The aim was to find the strain along [1-100] under uniaxial stress that brings the volume per atom of MoSeS (P6_3mc) to 18.01 Å³, within a tolerance of 0.01 Å³, on the basis of LDA calculations carried out in GPAW 26.7.0. Runs can be carried out only at -0.8, 0, +0.8 and +1.6 %, with no intermediate settings.

Starting at +0.8 %, we obtain 18.10 Å³. So far the value is too high. It is known that stretching a crystal usually gives it more volume, and the search therefore continues with -0.8 %, for which we obtain 17.93 Å³.

From a straight line through the last two points, the target should lie at roughly -0.05 %. The run at 0 %, the nearest setting available, yields 18.02 Å³. With this result inside the tolerance, the search stops, having taken three runs in total.